Calculations with PBE in VASP were used to determine the strain along [010] under uniaxial stress at which La2WMoN6 (Pmm2) attains a transverse strain of 0.853 %, within 0.200 %. Within this study, runs can be made at -2.4, -1.2, +1.2 and +2.4 % and at no other setting.

Our initial setting of -2.4 % gives 1.422 %.

At this stage the result was too high. It is known that a crystal that is stretched in one direction usually shrinks across it, so -1.2 % was chosen next, giving 0.735 %.

The result agrees with the target of 0.853 % within the tolerance, so the search stopped here.

A value of exactly 0.853 % corresponds, by interpolation, to roughly -1.41 %.